## Adjusting the biaxial strain in the (001) plane to reach a wanted band gap in Cs2TlBiBr6 (Fm-3m)

Problem: at which biaxial strain in the (001) plane does the band gap of Cs2TlBiBr6 (Fm-3m) reach 1.484 eV, within 0.010 eV? We answer this with calculations using PBEsol in SIESTA. The geometries used here come from an earlier relaxation with PBE. Runs are possible only at the settings -2.25, -1.5, -0.75 and 0 %.

At 0 %, the calculation gives 1.670 eV.
The first setting lies at the end of the range. Its value is too high. So the search continues on the one side that is left, with -0.75 %. This gives 1.583 eV.
A linear estimate from the last two runs gives about -1.60 %. The nearest setting we can use is -1.5 %. There the value is 1.488 eV.
The tolerance is met. The search took three runs.

Here are all the runs in a single table. The rows follow the sequence of the work.

```
strain (%)  band gap (eV)
0                   1.670
-0.75               1.583
-1.5                1.488
```